The biaxial strain in the (0001) plane at which RbKAl2Ge2O8 (P3) reaches a target band gap

This section looks at the band gap of RbKAl2Ge2O8 (P3). We look for the biaxial strain in the (0001) plane where it equals 3.66 eV, within 0.01 eV. All runs use PBE in VASP 6.6.1. The runs are limited to 0, +1, +2 and +3 %.

We begin with a run at +3 %. It gives 3.49 eV. The search started at one end of the range, and the result was too low. That leaves only the settings on one side. I chose +2 % for the next run. The result was 3.58 eV. Fitting a straight line to the last two runs, we expect the target at about +1.1 %. We run at +1 %, as close as we can get. The result is 3.66 eV. This is within the tolerance, and the search is finished.